A crystal with a chosen change in volume per atom among point defects in crystals that contain nitrogen

The task is to find which of 16 point defects in crystals that contain nitrogen has a change in volume per atom of 1.01 %, within 0.10 %. The change in volume per atom is calculated for one candidate at a time, with PET-OMAD-S in UPET 0.3.1. For each candidate, the distance to the site's neighbours is known from previous calculations. The table collects these values.

| candidate | crystal structure | defect | mean distance to neighbours (Å) |
|---|---|---|---|
| TiMoN2 | P-6m2 | Sn-doped, cell of 36 atoms | 2.28 |
| W2MoN3 | P-62c | Sn-doped, cell of 36 atoms | 2.37 |
| Ti2GaN | P6_3/mmc | Sn-doped, cell of 32 atoms | 2.90 |
| Hf2Ti3N5 | I4/mmm | S-doped, cell of 50 atoms | 2.38 |
| Nb4N3 | I4/mmm | B-doped, cell of 35 atoms | 2.18 |
| In7P5N2 | Cm | 10% Ge | 2.57 |
| GaN | wurtzite | 6.25% O, +2% biaxial strain in the (0001) plane | 2.05 |
| AlGa2InAs2N2 | Pmm2 | 12.5% Hg | 2.36 |
| TaN | WC type | Zr-doped, cell of 36 atoms | 2.26 |
| In6AsN5 | R3 | 16.7% Ti | 1.96 |
| TiMo3N4 | P-3m1 | 6.25% S | 2.27 |
| Zr3HfCN3 | Pmmm | Ti-doped, cell of 32 atoms | 2.23 |
| Zr2N | rutile | 25% O | 2.27 |
| Hf2CN | R-3m | Zr-doped, cell of 28 atoms | 2.30 |
| YScInN3 | P3m1 | La-doped, cell of 36 atoms | 2.47 |
| Ta2Nb3N5 | P-6m2 | 6.67% O | 2.24 |

Earlier results cover point defects in crystals that contain nitrogen. In them, a larger change in volume per atom usually accompanies a larger distance to the site's neighbours. That trend guides which candidate comes next. Sn-doped TiMoN2 is calculated first. Its change in volume per atom is 2.61 %. Too high. The next pick is GaN with 6.25% O, whose distance to the site's neighbours is smaller, at 2.05 Å. The result is 0.18 %. Drawn straight through the last two results, the line meets the target near 2.13 Å in distance to the site's neighbours. B-doped Nb4N3 comes nearest of the rest, at 2.18 Å. The value is 1.06 %. This crystal is the one sought. The search ends.